Finding the biaxial strain in the (010) plane that gives Ga3AlAs4 (Cm) a wanted minimum direct gap

I ask at which biaxial strain in the (010) plane the minimum direct gap of Ga3AlAs4 (Cm) reaches 0.28 eV, within 0.02 eV, and answer it with LDA calculations in GPAW 26.7.0. Only the settings -4.5, -3, -1.5 and 0 % are open to calculation.

Beginning with -3 %, I get 0.47 eV. That is too high, and one run does not show which way to go, so I make a second run at 0 %. It gives 0.65 eV. The direction was wrong. At -4.5 %, on the opposite side, the result is 0.28 eV. The result falls inside the tolerance, and I stop the search at this point.